Among 8 crystals of two elements, we are looking for one whose density is 0.931 g/cm³, to within 0.200 g/cm³. Each candidate is calculated in turn with PBE in VASP. For every candidate, the mean atomic mass is known in advance and listed below.

\begin{tabular}{lr}
\hline
candidate & mean atomic mass (u) \\
\hline
Ge5Sn (P-62m) & 80.31 \\
LiRh2 (P-3m1) & 70.92 \\
AlSi2 (I4/mmm) & 27.72 \\
Pt2S (antifluorite) & 140.74 \\
ReC6 (Im-3m) & 36.90 \\
Li2Hg (I4/mcm) & 71.49 \\
CdTe (WC type) & 120.00 \\
Na2H5 (I4/m) & 7.29 \\
\hline
\end{tabular}

Among crystals of two elements, a higher mean atomic mass usually goes with a higher density, according to earlier results. This helps us decide which candidate to try next. We begin with ReC6, which gives 5.490 g/cm³. That is too high, so next we take a crystal with a lower mean atomic mass: Na2H5, whose mean atomic mass is 7.29 u. It gives 0.830 g/cm³. This crystal matches the target of 0.931 g/cm³, so the search ends after two runs.